Here is how I looked for the strain along [010] under uniaxial stress that brings the volume per atom of Ta2NbSi6 (C222) to 14.81 Å³, within 0.02 Å³. All runs used PBE in CP2K 2026.2. Keep in mind that the calculations can only be done at -1.2, 0, +1.2 and +2.4 %.

The first run, at +2.4 %, gave 14.93 Å³.

With the current value too high, and given that stretching a crystal usually gives it more volume, the sensible next step was 0 %. It produced 14.69 Å³.

A straight line through the last two runs reaches the target at about +1.2 %. The nearest setting available is +1.2 %, which gave 14.81 Å³.

This lands close enough to the target of 14.81 Å³, and the search ended after three runs.

All of the runs above are collected here in the order I ran them.

```
strain (%),volume per atom (Å³)
2.4,14.93
0,14.69
1.2,14.81
```